# A wanted formation energy among crystals of space group Pmmm that contain palladium

Question: which of 11 crystals of space group Pmmm that contain palladium reaches a formation energy of -0.0906 eV/atom, within 0.0200 eV/atom? I answer it one calculation at a time, with PBEsol in the unnamed code.

Known volumes per atom of the candidates, from earlier calculations:

```json
[
  {"candidate": "NiAgPd4Sn2", "volume per atom (Å³)": 15.50},
  {"candidate": "NiCuPd4Sn2", "volume per atom (Å³)": 14.83},
  {"candidate": "FeCo2Pd", "volume per atom (Å³)": 11.83},
  {"candidate": "NiAuPd4Sn2", "volume per atom (Å³)": 15.55},
  {"candidate": "Cu2AuPd6Sn3", "volume per atom (Å³)": 15.54},
  {"candidate": "NiCu2Pd3Sn2", "volume per atom (Å³)": 14.55},
  {"candidate": "Fe2Ni4PdIr", "volume per atom (Å³)": 11.77},
  {"candidate": "Fe2Ni4PdPt", "volume per atom (Å³)": 11.88},
  {"candidate": "MnFe2Ni5Pd4", "volume per atom (Å³)": 12.28},
  {"candidate": "Fe2CoNi4Pd", "volume per atom (Å³)": 11.20},
  {"candidate": "MnFe2Ni4Pd", "volume per atom (Å³)": 11.52}
]
```

Among crystals of space group Pmmm that contain palladium, a larger volume per atom has mostly gone with a lower formation energy in earlier results. This guides my choice. I begin with Cu2AuPd6Sn3 and get a formation energy of -0.3946 eV/atom. That is below the target. Next is MnFe2Ni5Pd4, with a smaller volume per atom of 12.28 Å³. Result: -0.0772 eV/atom. That matches -0.0906 eV/atom, so the search ends here.